Task: find the biaxial strain in the (001) plane at which the volume per atom of AlGaIn2P4 (P-4m2) reaches 22.53 Å³ within 0.02 Å³, using PBEsol calculations in VASP 6.6.1. The available settings are -1, -0.5, 0, +0.5 and +1 %, and no others.

Start at 0 %, which gives 22.69 Å³. The current value is too high. As stretching a crystal usually gives it more volume, −0.5 % is the setting to try next. It gives 22.58 Å³.

Still short of the target, so the next run goes further, to −1 %, and gives 22.47 Å³. Neither −1 % nor −0.5 %, adjacent settings whose results straddle 22.53 Å³, is within the tolerance. The nearer result is that of −0.5 %, 22.58 Å³, and interpolating between the two gives roughly −0.73 %.

The table lists every run above in order of execution.

```
strain (%)	volume per atom (Å³)
0	22.69
-0.5	22.58
-1	22.47
```